**Tuning the mean nearest-neighbour distance of TiN (rock salt) by share of Ti replaced by Sc**

Using VASP with PBEsol, we change the share of Ti replaced by Sc for TiN (rock salt) until its mean nearest-neighbour distance lies within 0.007 Å of 2.155 Å. You can run the calculation at 0, 25, 50, 75 and 100 %, but at no other setting.

The first run, at 100 %, gives 2.236 Å.

Since the first run, at an extreme setting, came out too high, the search can only move in one direction. 75 % is next and yields 2.199 Å.

The linear estimate from the last two runs is about 45 %, so the next run is at 50 %, the closest available setting: 2.158 Å.

The result is close enough to 2.155 Å, and the search ends here.